Using PBE in GPAW 26.7.0, runs on Sc2Al3InN6 (Amm2) are made at several values of biaxial strain in the (001) plane until the in-plane stress comes to 6.348 GPa, within 0.700 GPa. The accessible settings are limited to -2, -1, +1 and +2 %, and the answer is therefore confined to these values.

A first calculation was made at +1 %. It gave 3.148 GPa. The present result is too low, and because more stretching needs more tensile stress, the appropriate side of the range is clear. The next run, at +2 %, returned 5.903 GPa. This result falls within the accepted tolerance around the target of 6.348 GPa. No further setting was tested.